Which of 9 crystals of three elements has an effective hole mass of 1.1 mₑ, within 0.1 mₑ? We calculate the effective hole mass one candidate at a time with mBJ in VASP. These calculations start from structures relaxed with PBEsol. Below, each candidate is given with its band gap from prior calculations.

```json
[
  {"candidate": "Ga2BP3", "structure": "I-4m2", "band gap (eV)": 1.4},
  {"candidate": "PbTe2O5", "structure": "P2_1/c", "band gap (eV)": 3.4},
  {"candidate": "ScGaO3", "structure": "R3c", "band gap (eV)": 5.9},
  {"candidate": "InHF2", "structure": "P4/mmm", "band gap (eV)": 4.9},
  {"candidate": "HfSO", "structure": "P2_13", "band gap (eV)": 4.0},
  {"candidate": "MgAl2C2", "structure": "P-3m1", "band gap (eV)": 2.4},
  {"candidate": "Al2AsP", "structure": "P3m1", "band gap (eV)": 2.4},
  {"candidate": "Ag3BiO3", "structure": "R3c", "band gap (eV)": 2.1},
  {"candidate": "Ca4Te3Se", "structure": "Pm-3m", "band gap (eV)": 2.2}
]
```

Guided by earlier results for crystals of three elements, in which the effective hole mass is mostly larger where the band gap is larger, the search proceeds accordingly.

The search begins with Ga2BP3. Its calculated effective hole mass is 0.3 mₑ. The result falls short of the target. We turn to PbTe2O5, whose band gap is larger at 3.4 eV, and obtain 1.8 mₑ. The result exceeds the target. We turn to Ag3BiO3, whose band gap is smaller at 2.1 eV, and obtain 1.3 mₑ. Within the candidate set, the search yields no hit. The expected band gap of the wanted crystal, inferred from the results and the guiding rule, lies between 1.4 eV and 2.1 eV. No untried candidate falls in this range. The closest computed value is 1.3 mₑ, for Ag3BiO3.